We seek, among 8 sheets that contain bismuth, a crystal with an ionisation energy of 5.04 eV. A deviation of 0.03 eV is accepted. Each candidate is calculated separately with PBE+D4, using VASP 6.6.1. Each structure had first been relaxed with a different method, PBE+D3(BJ). Earlier calculations give the band gap for every candidate. The following table lists them.

| candidate | form | band gap (eV) |
|---|---|---|
| Bi3SbTe6 | single layer | 0.92 |
| BiSbTe3 | single layer | 0.89 |
| BiSbSe2I2 | 2 layers | 1.40 |
| Bi2Sb2Te3Se3 | single layer | 0.72 |
| BiBr3 | single layer | 2.98 |
| Bi2Te2Se | 2 layers | 0.49 |
| Bi4Te3Se3 | 2 layers | 0.54 |
| BiSb3Te4Se2 | single layer | 0.70 |

We draw on earlier results for sheets that contain bismuth. In these, a larger band gap usually comes with a higher ionisation energy. The search is guided accordingly. The starting candidate is BiBr3. The value obtained is 7.16 eV. The result lies above the target. We therefore turn to a crystal with a smaller band gap: Bi4Te3Se3, at 0.54 eV. Its value is 5.24 eV. This is too high. The next candidate should have a smaller band gap. We take Bi2Te2Se, with a band gap of 0.49 eV. It gives 5.06 eV. The result matches the target of 5.04 eV. This crystal is the one sought.